Which of 10 crystals of space group Pm that contain phosphorus has a minimum direct gap of 1.177 eV, within 0.060 eV? We calculate the minimum direct gap with r2SCAN in the unnamed plane-wave code, one candidate at a time. For each candidate, the formation energy is already known from earlier calculations:

```
candidate	formation energy (eV/atom)
Ta2NbPO10	-2.616
Al7GaP8	-0.713
TaNbP2O10	-2.247
Ga4SbAsP2	-0.366
Ga2AsP	-0.487
Al3Ga2InP6	-0.597
Zr2As3PS12	-0.644
Ga7BP8	-0.452
Al3GaSb2AsP	-0.402
Al4SbAsP2	-0.533
```

Earlier results for crystals of space group Pm that contain phosphorus guide the search. In these crystals, the minimum direct gap is mostly smaller when the formation energy is higher. A first calculation for Ga2AsP yields 1.521 eV. A higher formation energy should bring the value down, so we try Ga4SbAsP2 (-0.366 eV/atom) and find 0.326 eV. The result lies below the target. We therefore turn to Ga7BP8, whose formation energy of -0.452 eV/atom is lower, and obtain 1.314 eV. Too high, so we pick a crystal with a higher formation energy, namely Al3GaSb2AsP at -0.402 eV/atom. It yields 1.149 eV. So the search ends here, with the crystal it looks for.